Calculations with PET-OMAD-S in UPET 0.3.1 were used to find the biaxial strain in the (0001) plane giving CdPb3Se3S (R3m) a strain normal to the plane of -1.248 %, within 0.200 %. No runs were possible between or beyond the listed settings, which were -2, -1, +1 and +2 %.

The first run, at -1 %, gave 1.203 %. The next setting, +1 %, was chosen on the side indicated by the fact that a crystal that is stretched in a plane usually gets thinner across it, as the value so far was too high. It gave -1.223 %. This was within the tolerance, and the search ended after two runs.